The task is to find the strain along [11-20] under uniaxial stress at which SiTe2 (CdI2 type) has a Fermi velocity of 5.263 ×10⁵ m/s, to within 0.020 ×10⁵ m/s, using calculations with r2SCAN+D3(BJ) in the unnamed plane-wave code. Only -3, -1.5, 0, +1.5 and +3 % are available as settings for the runs, and any answer must be chosen from among them.

At +1.5 %, where we start, the calculation gives 5.062 ×10⁵ m/s.

The result falls short of the target. To find out which way to move, we need a second run, at -1.5 %, and this one gives 5.250 ×10⁵ m/s. The result is within the accepted tolerance, so we can stop.